Among 13 films that contain nitrogen, a crystal with an ionisation energy of 5.27 eV ± 0.07 eV is sought. Candidates are calculated one after another using CP2K 2026.2 at the PBE level.

The table below lists the band gap of the candidates, as determined in earlier calculations.

```
candidate          crystal structure                     film  band gap (eV)
ScGaIn2N4(010)                     –   9 Å, Ga at the surface            0.2
Ge6P2N4O3(110)                     –    9 Å, P at the surface            0.6
Si2Ge2AsN3O2(100)                  –  10 Å, As at the surface            1.3
LiZnN(110)              half-Heusler                   10.4 Å            0.5
Sc3InN4(010)                  P2_1/m                    4.9 Å            0.5
MgSiN2(11-20)                    R3m                    6.2 Å            1.6
ZnSiN2(11-20)                   P3m1                    9.2 Å            1.2
Si2GeN4(010)                  P2_1/m                    5.9 Å            1.5
AlGaIn2N4(11-20)                P3m1                    5.1 Å            0.6
YScN2(110)                    P4/mmm                    7.1 Å            0.2
CdSiN2(11-20)                    R3m                    9.5 Å            0.3
In4As2PN(010)                     Cm                   10.3 Å            0.5
GaIn2N3(100)                   I-4m2                    6.9 Å            0.6
```

In earlier results for films that contain nitrogen, the band gap and the ionisation energy mostly rise together: a larger band gap goes with a higher ionisation energy. This trend is used in selecting the next candidate.

Starting with Si2GeN4(010), a value of 6.24 eV was obtained.

As the last result is too high, ZnSiN2(11-20), with a smaller band gap (1.2 eV), was calculated next and gave 5.24 eV.

The target of 5.27 eV is thereby met within the tolerance, and this crystal is identified as the one sought.